# On the choice of share of Zn replaced by Hg for a given band gap of ZnS (zinc blende)

Calculations with HSE06, performed in Quantum ESPRESSO 7.5, are used to determine the share of Zn replaced by Hg at which the band gap of ZnS (zinc blende) equals 1.3 eV to within 0.2 eV. Prior to these calculations, all structures were relaxed with r2SCAN. Within this study, a crystal can be evaluated at 0, 25, 50, 75 and 100 % only.

The first run, at 0 %, gives 3.2 eV. The first run lay at the limit of the available settings, and its value is too high. Of the settings left, 25 % is taken next. The result is 2.3 eV.

According to a linear estimate based on the last two runs, the target should be met at about 53 %. At 50 %, the nearest setting that can be used, the result is 1.4 eV. This is within the tolerance around the target, and no further runs are needed. The search required three runs in total.